To find out which share of As replaced by P brought the lattice parameter a of Ga2SbAs (P3m1) to 4.13 Å (within 0.01 Å), I did a series of calculations in UPET 0.3.1 with PET-OMat-S. Only the settings 0, 33.3, 66.7 and 100 % were available for runs, so I could not check anything in between.

The starting point was 0 %, and the run there gave 4.23 Å. The result from the first run, made at an end setting, was too high. Because no setting existed past that end, the search could only continue in one direction, and 66.7 % gave 4.17 Å. That moved in the right direction but fell short, so I went further, to 100 %, which gave 4.14 Å. With that run inside the tolerance, the search was complete after three runs.

All runs mentioned so far are collected below in the order they were carried out.

| share replaced (%) | a (Å) |
|---|---|
| 0 | 4.23 |
| 66.7 | 4.17 |
| 100 | 4.14 |